Finding the strain along [100] under uniaxial stress at which Sr2ZrRuO6 (C2/m) reaches the wanted transverse strain

The task is to find the strain along [100] under uniaxial stress giving Sr2ZrRuO6 (C2/m) a transverse strain of 0.25 %, to within 0.05 %. Runs are done with MACE-MPA-0 in MACE. Runs are possible only at -1.5, -0.75, +0.75 and +1.5 %.

We start at −1.5 % and obtain 0.49 %.

It is known that a crystal that is stretched in one direction usually shrinks across it. With the value too high, the next setting is −0.75 %, and it gives 0.24 %.

The result meets the target of 0.25 % within tolerance, and the search is complete.

Between the runs, linear interpolation places exactly 0.25 % at about −0.780 %.